Here we search 10 crystals that contain aluminium for a formation energy of -0.8106 eV/atom, allowing 0.0500 eV/atom. The calculations use r2SCAN in VASP and treat one candidate at a time. For reference, we list the volume per atom of each candidate. These values come from earlier calculations.

```
candidate,structure,volume per atom (Å³)
SrAl2Bi2,P6_3/mmc,32.2
Al4SbAs3,P-43m,24.4
Al3Rh5,Cmmm,13.5
Al5InN6,P31m,11.1
Al2Ni2Cu3Ag,Pmm2,12.5
LaAl2BiO6,P4/nbm,10.8
Ta2Al3Co,R-3m,14.5
AlGa2In2SbAs4,Cm,26.2
Al2Ga3InSb6,P3m1,30.1
Zr2Al3C4,P6_3/mmc,12.0
```

Earlier results for crystals that contain aluminium show that those with a larger volume per atom mostly have a higher formation energy. We use this to guide the choice of candidates. We start the search with SrAl2Bi2 and obtain -0.3744 eV/atom. That lies above the target, so we look for a smaller volume per atom. The choice is AlGa2In2SbAs4, whose volume per atom is 26.2 Å³, and the result is -0.3985 eV/atom. We are above the target, and a crystal with a smaller volume per atom comes next: Al4SbAs3, at 24.4 Å³. Its result is -0.5061 eV/atom. The result is above the target. We therefore choose a candidate with a smaller volume per atom, namely Al3Rh5 at 13.5 Å³, and obtain -0.7970 eV/atom. This is close enough to the target, so we have found the crystal in question.